Which of these 11 crystals of space group I-4m2 has an estimated Vickers hardness of 7.4 GPa, give or take 0.3 GPa? One candidate at a time, PET-MAD-S 1.6 calculations in UPET answer that. Based on earlier calculations, the candidates have the following bulk modulus:

\begin{tabular}{lr}
\hline
candidate & bulk modulus (GPa) \\
\hline
AlIn2Sb2N & 64.6 \\
AlIn2P3 & 69.2 \\
AlIn2N3 & 159.8 \\
Al2GaSb3 & 50.3 \\
AlGa2As2P & 69.3 \\
AlIn2Sb2As & 48.9 \\
Al2GaP3 & 79.5 \\
Al2GaAsN2 & 139.0 \\
Al3SbAs2 & 61.3 \\
AlIn2Sb3 & 45.5 \\
AlIn2As3 & 60.7 \\
\hline
\end{tabular}

The choice is guided by a trend seen in earlier results for crystals of space group I-4m2: a higher bulk modulus mostly goes with a higher estimated Vickers hardness.

The first candidate is AlIn2P3, and its estimated Vickers hardness comes out as 5.4 GPa. To bring the value up, Al2GaP3 is next, as its bulk modulus is higher (79.5 GPa). The result is 7.2 GPa. This crystal matches 7.4 GPa within tolerance, which ends the search.